## Tuning the mean nearest-neighbour distance of Ga2O3 (C2/m) by biaxial strain in the (001) plane

I searched for the biaxial strain in the (001) plane that gave Ga2O3 (C2/m) a mean nearest-neighbour distance of 1.8950 Å within 0.0010 Å, calculating each setting with PET-OMat-S in UPET. The calculations could only be run at -2.4, -1.2, 0, +1.2 and +2.4 %.

Starting at 0 %, I got 1.8895 Å. With the result too low, I used the fact that stretching a crystal usually moves its atoms apart to pick the side of the next step. +2.4 % gave 1.9007 Å. A linear estimate from the previous two points gave about +1.2 %. I ran the nearest available setting, +1.2 %, which gave 1.8950 Å. That matched the target of 1.8950 Å within the tolerance, so I stopped.